To find the shear strain between [001] and [010] at which Zn2SeS (Cm) has a minimum direct gap of 1.57 eV (within 0.01 eV), I did a series of PBEsol runs with VASP. I should mention that I'm limited to 0, +1.8, +3.6 and +5.4 %, and runs at any other setting aren't possible.

To begin with I did a run at 0 % and got 1.59 eV. The first run used a setting at one end of the range, and its result was too high. That leaves only the settings on one side, so I tried +1.8 % next, which gave 1.57 eV. That falls within the tolerance, so no further runs were needed.